**Finding the pressure that sets the lattice parameter c of Li3SeS2 (P4/mmm)**

The task is to find the pressure at which Li3SeS2 (P4/mmm) has a lattice parameter c of 10.9894 Å, within 0.0500 Å. Each trial is a PBE calculation in VASP. The calculations can be carried out only at the following settings: 0, 5, 10, 15 and 20 GPa.

The first run, at 10 GPa, gives 10.3400 Å.

Our value is too low at this stage. Since pressure usually shortens the lattice parameters, the next setting to try is 5 GPa, and it gives 10.6096 Å.

A straight line through the last two runs reaches the target at about -2.0 GPa. The nearest available setting is 0 GPa, which gives 10.9893 Å.

This is within the tolerance, so the search stops here.